My question here is which of 8 crystals of space group Pn-3m reaches a formation energy of 0.14 eV/atom, with a tolerance of 0.01 eV/atom. I answered it by calculating candidates one after another with PBEsol in GPAW. The table below gives the volume per atom for each candidate, as obtained in earlier calculations.

| candidate | volume per atom (Å³) |
|---|---|
| Ag2O | 17.4 |
| Zn3As2 | 19.9 |
| Mg3P2 | 21.4 |
| Zn3P2 | 17.7 |
| MgCd3Ge2 | 22.2 |
| Cd3P2 | 23.1 |
| Sn3Sb2 | 34.9 |
| Zn3Sb2 | 24.2 |

Among crystals of space group Pn-3m, a larger volume per atom has mostly gone together with a higher formation energy in earlier results, and I let this guide my choice. A first calculation, for Zn3Sb2, gives 0.17 eV/atom. Since the value exceeds the target, the next candidate should have a smaller volume per atom. I chose Cd3P2 (23.1 Å³) and obtained 0.15 eV/atom. With this, I have found the crystal sought. The search took two runs.